Our task is to find the biaxial strain in the (001) plane at which GaRu (CsCl type) has a Fermi velocity of 5.26 ×10⁵ m/s, within 0.01 ×10⁵ m/s. Calculations with G0W0@PBEsol, run in VASP 6.6.1, will answer it. The crystal structures used here had been relaxed beforehand with r2SCAN. Only the settings -1.5, -0.75, 0, +0.75 and +1.5 % are open to calculation, and no values in between can be tried.

We begin at +0.75 % and obtain 5.16 ×10⁵ m/s. This is too low, and a single run does not tell us which way to go. A second run at -0.75 % gives 5.26 ×10⁵ m/s. The search is finished, since this value is close enough to 5.26 ×10⁵ m/s. It took two runs.